Tuning the isotopically pure lattice thermal conductivity at 300 K of GaN (wurtzite) by biaxial strain in the (0001) plane

It is to be determined at which biaxial strain in the (0001) plane the isotopically pure lattice thermal conductivity at 300 K of GaN (wurtzite) reaches 238.0 W/(m K), within 4.0 W/(m K). This is answered by calculations with PET-OMAD-S in UPET. No setting other than -0.75, 0, +0.75 and +1.5 % can be used in a run.

At 0 %, a value of 271.7 W/(m K) is obtained in the first run. With the value too high and the direction unknown, the next run is placed at -0.75 %, where 290.5 W/(m K) is found. From a linear estimate based on the last two results, the target is expected near +1.34 %. The closest setting that can be used is +1.5 %, where 228.8 W/(m K) is obtained. The runs at 0 % and +1.5 % lie on either side of the target, so an intermediate setting of +0.75 % is used. This gives 250.4 W/(m K). The target of 238.0 W/(m K) is bracketed by the results for +0.75 % and +1.5 %, two adjacent settings, and no further setting can be tried. Since neither result is within the tolerance, the search is ended without a match. The closest result, 228.8 W/(m K), belongs to +1.5 %. Interpolating linearly gives about +1.18 % for the target.